## Share of Sb replaced by Bi needed to reach a target density for SbAs (C2/m)

Using the unnamed code with PBE, we look for the share of Sb replaced by Bi at which the density of SbAs (C2/m) comes to 6.347 g/cm³, to within 0.100 g/cm³. Sampling is restricted to 0, 16.7, 66.7, 83.3 and 100 %, with nothing in between.

First run: 100 %, giving 8.010 g/cm³. With the first run at a limit of the range and its value too high, the remaining choices all lie on one side. The run at 66.7 % yields 7.379 g/cm³.

Drawing a straight line through the last two points puts the target near 12 %, so 16.7 % comes next and gives 6.399 g/cm³. This falls within the tolerance, so the search for 6.347 g/cm³ ends with three runs.